The target is a bulk modulus of 109.46 GPa for CaF2 (fluorite), with an accepted deviation of 1.00 GPa. The required share of Ca replaced by Cd is found from a series of PBEsol calculations in VASP 6.6.1. No setting other than 0, 25, 50, 75 and 100 % can be used in a run.

Starting at 25 %, the first result is 92.62 GPa. As the value falls short of the target and the direction of change is not yet known, a further run at 75 % is carried out. It yields 103.61 GPa.

Since the last change brought the value closer but not yet to the target, a run at 100 %, beyond the previous setting, is carried out and yields 109.62 GPa. The target is thereby met within the tolerance, so no further runs are made.